The question is which of 9 crystals that contain silver has a maximum zone-centre phonon frequency without LO shift of 401.2 cm⁻¹, within 10.0 cm⁻¹. I calculated the maximum zone-centre phonon frequency without LO shift for one candidate at a time, with MACE-MPA-0 in MACE. Here is the mean nearest-neighbour distance of each candidate, taken from earlier calculations.

| candidate | structure | mean nearest-neighbour distance (Å) |
|---|---|---|
| Ag4Mo | I4/m | 2.892 |
| CoNi2AgGe4 | Pm | 2.391 |
| La2AlAgAu4 | R-3m | 2.894 |
| Cu7Ag2Sn3 | P3m1 | 2.654 |
| ZnAgP2HO7 | P-1 | 1.557 |
| Cu6AgPt | P-6m2 | 2.609 |
| CuAg2Sn | I-4m2 | 2.910 |
| Zr4CoAg | I422 | 2.795 |
| Li3Ag3AsN | P3m1 | 2.416 |

I went by a trend seen in earlier results for crystals that contain silver. Those with a larger mean nearest-neighbour distance mostly have a lower maximum zone-centre phonon frequency without LO shift.

Ag4Mo came first. Its maximum zone-centre phonon frequency without LO shift is 151.9 cm⁻¹. Too low, so I picked Zr4CoAg, whose mean nearest-neighbour distance is smaller at 2.795 Å. Its result is 207.6 cm⁻¹. Joining the last two results with a straight line, the target falls at a mean nearest-neighbour distance of about 2.458 Å. Of the remaining crystals, Li3Ag3AsN is closest, at 2.416 Å. It gives 469.9 cm⁻¹. A straight line through the last two results puts the target at a mean nearest-neighbour distance of about 2.515 Å. Cu6AgPt comes nearest among those left, at 2.609 Å. It gives 215.7 cm⁻¹. The short answer is that the search found nothing. In total it took four runs. Based on what we computed and on the search rule, the mean nearest-neighbour distance we need lies between 2.416 Å and 2.609 Å. I went through the candidates we had not tried yet. None of them has a mean nearest-neighbour distance in that range. The best we got was 469.9 cm⁻¹, for Li3Ag3AsN.